To find a maximum zone-centre phonon frequency without LO shift of 910.1 cm⁻¹ within 30.0 cm⁻¹ among 12 crystals of space group Fm-3m, we calculated the candidates one at a time with PBEsol in VASP 6.6.1.

Earlier calculations have already provided the bulk modulus for all candidates. They are:

```json
[
  {"candidate": "Ca3Al", "bulk modulus (GPa)": 28.1},
  {"candidate": "K3Bi", "bulk modulus (GPa)": 13.0},
  {"candidate": "Rb2NbSbO6", "bulk modulus (GPa)": 173.6},
  {"candidate": "K2InAgCl6", "bulk modulus (GPa)": 33.3},
  {"candidate": "Li3Bi", "bulk modulus (GPa)": 30.1},
  {"candidate": "CaSiF6", "bulk modulus (GPa)": 68.9},
  {"candidate": "KSbF6", "bulk modulus (GPa)": 16.0},
  {"candidate": "Na3Bi", "bulk modulus (GPa)": 20.3},
  {"candidate": "Cs2SnBr6", "bulk modulus (GPa)": 11.1},
  {"candidate": "K2TaNbO6", "bulk modulus (GPa)": 197.0},
  {"candidate": "NiW3", "bulk modulus (GPa)": 289.2},
  {"candidate": "Ba2ZrSnO6", "bulk modulus (GPa)": 158.3}
]
```

Earlier results for crystals of space group Fm-3m show that those with a higher bulk modulus mostly have a higher maximum zone-centre phonon frequency without LO shift. This helps decide which candidate to try next.

We start with Cs2SnBr6, which gives 205.9 cm⁻¹. That is too low, so next comes a crystal with a higher bulk modulus: K2TaNbO6, at 197.0 GPa. It gives 899.8 cm⁻¹. This crystal is the one we were after, and the search ends.